**Which of the crystals of three elements has the wanted band gap**

Aim: among 10 crystals of three elements, find one with a band gap of 5.9 eV, within 0.2 eV. Candidates are calculated one by one with B3LYP in the unnamed plane-wave code. Geometries come from an earlier relaxation with r2SCAN.

Below are the candidates and their already known mean atomic mass.

```
candidate         mean atomic mass (u)
BaZnF4 (Cmc2_1)                   46.5
Si3SnO8 (C2/m)                    27.6
BaWSe4 (I4_1/a)                  106.2
Ca3SnO (Pm-3m)                    51.0
MgZn4O5 (I4/mmm)                  36.6
In3AsP2 (P3m1)                    80.2
HfSi3O8 (C2/m)                    32.6
TiSi3O8 (P-4m2)                   21.7
TiSi3O8 (C2/m)                    21.7
MoSnO5 (Pmc2_1)                   42.1
```

Earlier results for crystals of three elements show that those with a higher mean atomic mass mostly have a smaller band gap. This guides the choice here, though the rule is drawn from crystals of three elements only.

For In3AsP2, the first candidate, the band gap is 1.1 eV.

The result falls short. Choosing a lower mean atomic mass leads to TiSi3O8 (P-4m2) (21.7 u), which gives 6.3 eV.

Joining the last two points with a straight line gives a mean atomic mass near 26.2 u. Si3SnO8, with 27.6 u, is nearest among the rest and gives 5.8 eV.

This is the crystal that was looked for, so the search ends here.